The biaxial strain in the (001) plane is varied until the calculated band gap of BaTiO3 (P4mm) comes within 0.008 eV of 3.384 eV. All runs use G0W0@LDA in ABINIT. The crystal structures were relaxed beforehand with PBEsol, a different method from the one used for these values. No settings other than -1, -0.5, 0, +0.5 and +1 % are accessible to calculation.

The first run, at -1 %, gives 3.462 eV. At the limit of the range the value obtained was higher than required. The search therefore moves inward to -0.5 %, for which the calculation gives 3.422 eV.

A straight line through the last two runs reaches the target at about -0.02 %. The nearest available setting, 0 %, gives 3.381 eV. This result lies within the tolerance, and the search ended.